Which of 12 crystals of four elements has a density of states near the Fermi level of 0.58 states/eV per atom, within 0.02 states/eV per atom? I calculate the density of states near the Fermi level with revPBE in PySCF, one candidate at a time. The calculations start from structures previously relaxed with PBE.

I already have the mean atomic mass for every candidate, as listed here.

```
candidate   structure  mean atomic mass (u)
Ba2TaRuO6       Fm-3m                 65.27
TaNbAsP          Imm2                 94.94
Cd2BiAsTe6       P31m                127.43
Al3SbAsP3        Pmm2                 46.32
AlGaSbN          P3m1                 58.12
GaInAsN          P3m1                 68.37
Li2TiTeO6        Pmm2                 28.53
InAgSO           P3m1                 67.69
AlGaAsN          P3m1                 46.41
Cd3Pb3B2C2      P-6m2                100.45
Cd2BiAsSe6       P31m                 98.25
Cd3Si3B2C2      P-6m2                 46.71
```

Among crystals of four elements, those with a higher mean atomic mass have mostly shown a higher density of states near the Fermi level in earlier results. I relied on this when selecting candidates.

The first candidate is Cd3Pb3B2C2, with a density of states near the Fermi level of 0.42 states/eV per atom.

To bring the value up, I pick Cd2BiAsTe6, with a higher mean atomic mass (127.43 u), and get 0.59 states/eV per atom.

With this result, the search is complete. This is the crystal I was after.